At which biaxial strain in the (001) plane does the mean nearest-neighbour distance of LiZr2InNi (Cmmm) come to 2.6398 Å, within 0.0004 Å? I settle this with PBE calculations in VASP. The set of settings I can compute is fixed to -1, -0.5, 0, +0.5 and +1 %, and no other setting can be checked.

The first run, at 0 %, gives 2.6440 Å.

The last run left the value too high. Given that stretching a crystal usually moves its atoms apart, the next setting should be −1 %. With it I get 2.6396 Å.

This is within the tolerance, so I stop here.